# The strain along [001] under uniaxial stress at which Sn (diamond) reaches a target volume per atom

The question was at which strain along [001] under uniaxial stress the volume per atom of Sn (diamond) comes to 34.640 Å³, within 0.010 Å³. We answered it with PET-OMAD-S calculations in UPET 0.3.1. The calculations are limited to -1.6, -0.8, 0 and +0.8 %.

At 0 %, the first calculation gave 34.795 Å³. So far the result is too high. It is known that stretching a crystal usually gives it more volume. The search therefore moves to -1.6 %. There the value is 34.636 Å³. This lies within the tolerance of the target value. No further runs are needed. Interpolating between the runs, exactly 34.640 Å³ would be reached at about -1.560 %.